This search covers 10 crystals of space group P4/mmm that contain nickel. The target density of states near the Fermi level is 1.122 states/eV per atom, with a tolerance of 0.050 states/eV per atom. One candidate at a time is calculated with PBE, using FLEUR MaX-R8.1. For every candidate, the mean atomic mass is known beforehand. The following table gives it.

```
candidate    mean atomic mass (u)
Fe5Co2Ni2Pd                  62.1
Al2NiCu                      44.1
CoNiSi4                      38.3
AlGaNi2                      53.5
Al3Ga2Ni5                    51.4
MnNi6Pd                      64.2
MnNi                         56.8
Fe3CoNi2                     57.3
Ni7Au                        76.0
Fe7Ni                        56.2
```

Within crystals of space group P4/mmm that contain nickel, crystals with a higher mean atomic mass mostly show a higher density of states near the Fermi level. This comes from earlier results. It guides which candidate we try.

We start with Al2NiCu. The calculation gives 0.239 states/eV per atom. Since the result is too low, the next candidate has a higher mean atomic mass. It is MnNi6Pd, whose mean atomic mass is 64.2 u. The calculation gives 1.406 states/eV per atom. The last two results define a straight line. That line reaches the target at a mean atomic mass of about 59.3 u. Of the candidates left, Fe3CoNi2 is nearest (57.3 u). It yields 0.858 states/eV per atom. A linear estimate suggests a mean atomic mass of about 60.6 u. No remaining candidate is closer to this than Fe5Co2Ni2Pd, at 62.1 u. The calculation gives 1.145 states/eV per atom. This crystal meets the target within the tolerance. No further candidates are needed.